## Tuning the band gap of BaSrHf2O6 (P4/mmm) by share of Hf replaced by Zr

Which share of Hf replaced by Zr gives BaSrHf2O6 (P4/mmm) a band gap of 3.32 eV within 0.02 eV? Calculations with PBEsol in Quantum ESPRESSO 7.5 answer this. Calculations are available only at 0, 25, 50, 75 and 100 %.

The search begins at 100 %, with a result of 3.23 eV.

Too low a value from the first run, made at the outermost setting, leaves one side to search. Running 75 % next yields 3.31 eV. The tolerance is met, and the search concludes.